### Finding the biaxial strain in the (0001) plane at which Zn3CdHgS5 (R3m) reaches a chosen strain normal to the plane

Calculations with PBEsol in VASP 6.6.1 are used to find out which biaxial strain in the (0001) plane brings the strain normal to the plane of Zn3CdHgS5 (R3m) to -0.8 %, to within 0.1 %. Calculations can only be carried out at the following settings: -1.6, -0.8, +0.8 and +1.6 %.

The value at +1.6 %, the first setting tried, is -1.2 %.

At this stage the value is too low. Since a crystal that is stretched in a plane usually gets thinner across it, the search moved to +0.8 %, and the calculation there gave -0.6 %.

In the end, no setting meets the tolerance. The target of -0.8 % is bracketed by the neighbouring settings +0.8 % and +1.6 %, of which +0.8 % is closer, giving -0.6 %. If the result changes linearly between them, the target would be reached at about +1.07 %.